# Locating a target defect formation energy among point defects in crystals that contain nitrogen

Using MACE-MPA-0 in MACE, candidates from 10 point defects in crystals that contain nitrogen are calculated one after another to find a defect formation energy of 2.263 eV, within 0.300 eV.

From earlier calculations, the outward shifts of the neighbours of the candidates are as follows.

```
candidate   crystal structure                                                                                              defect  mean outward shift of neighbours (Å)
Fe3N                   P6_322                                                                        Fe vacancy, cell of 23 atoms                                 -0.01
TiNbCN                    R3m                                                                         N vacancy, cell of 27 atoms                                  0.07
Sc2InN3                 P-3m1                  N vacancy (next to 6 Sc), +3% biaxial strain in the (0001) plane, cell of 23 atoms                                  0.08
YSc5N6                  P-3m1                                                          Sc vacancy (site 2 of 3), cell of 35 atoms                                  0.19
Al2GaInN4                  Pm                                                                        Ga vacancy, cell of 31 atoms                                  0.15
Hf3Ti3C2N4                 Cm                                                  Hf vacancy (next to 3 C and 3 N), cell of 35 atoms                                  0.05
Sc2Al3InN6               Amm2                                                          Sc vacancy (site 1 of 2), cell of 23 atoms                                  0.10
BN                   wurtzite                                                                         N vacancy, cell of 35 atoms                                 -0.12
Si9Ge3N16                  P1                                                          Si vacancy (site 8 of 9), cell of 27 atoms                                  0.40
Al2In2PN3                  Pm  Al-on-In antisite (next to 2 N and 2 P), −2.4% biaxial strain in the (001) plane, cell of 32 atoms                                 -0.21
```

In earlier results for point defects in crystals that contain nitrogen, the defect formation energy is mostly higher where the outward shift of the neighbours is larger. This is used to choose the next candidate.

The search opens with the Si vacancy in Si9Ge3N16, which gives 9.275 eV. This is too high, so a crystal with a smaller outward shift of the neighbours is next: the Sc vacancy in Sc2Al3InN6, with 0.10 Å. It gives 7.332 eV. Since the result is above the target, the next candidate has a smaller outward shift of the neighbours. The choice is the Al-on-In antisite in Al2In2PN3 (-0.21 Å), which gives -3.006 eV. From a linear estimate through the last two results, the target lies near an outward shift of the neighbours of -0.05 Å. The closest remaining candidate is the Fe vacancy in Fe3N, at -0.01 Å, which gives 1.141 eV. According to a straight line through the last two points, an outward shift of the neighbours of about 0.04 Å should meet the target. The closest remaining choice, the Hf vacancy in Hf3Ti3C2N4 at 0.05 Å, gives 4.739 eV. Based on the results so far and the selection rule, the crystal sought should have an outward shift of the neighbours between -0.01 Å and 0.05 Å. None of the candidates not yet tried lies there, so the search closes after five runs without a match. The closest computed value belonged to the Fe vacancy in Fe3N: 1.141 eV.